Finding the biaxial strain in the (001) plane at which Cu3SbSe4 (I-42m) reaches a given volume per atom

Which biaxial strain in the (001) plane gives Cu3SbSe4 (I-42m) a volume per atom of 22.563 Å³, within 0.020 Å³? Runs with PBEsol in VASP settle the question. Calculations are available only at the following settings: 0, +1, +2 and +3 %.

The first run, at 0 %, gives 22.200 Å³.

Because stretching a crystal usually gives it more volume and the value so far is too low, +2 % is the setting to try next. It gives 22.454 Å³.

A linear estimate from the last two runs points to about +2.9 %. The closest setting available is +3 %, which gives 22.561 Å³.

This is within the tolerance, which ends the search after three runs.

The complete sequence of runs is summarised below.

| strain (%) | volume per atom (Å³) |
|---|---|
| 0 | 22.200 |
| 2 | 22.454 |
| 3 | 22.561 |